Which pressure gives AlP (zinc blende) a maximum zone-centre phonon frequency without LO shift of 444 cm⁻¹, within 1 cm⁻¹? We address this with PBE calculations in VASP. Calculations are available only at 0, 1, 2 and 3 GPa.

Our first run uses 0 GPa and returns 427 cm⁻¹. The first run used a setting at one end of the range and gave a value that is too low. Only settings on one side remain. The next run therefore uses 2 GPa, which gives 439 cm⁻¹.

The last two runs define a straight line. This line meets the target at about 2.8 GPa. We use 3 GPa, the nearest available setting, and obtain 444 cm⁻¹. This agrees with the target within the tolerance, and the search ends.

The runs described above are collected below in the order performed.

```
pressure (GPa),"max. phonon at Γ, no LO shift (cm⁻¹)"
0,427
2,439
3,444
```